Search for the biaxial strain in the (001) plane that brings the volume per atom of Zr2HfN3 (P2/m) to 11.799 Å³, within 0.020 Å³. The values are calculated with PBE in the unnamed code. Only the following settings are available: -1.5, -0.75, 0, +0.75 and +1.5 %.

At -0.75 %, the first run gives 11.905 Å³.

Because stretching a crystal usually gives it more volume and the current value is too high, the next setting to try is -1.5 %. This yields 11.802 Å³. This lies within the tolerance. The search ends.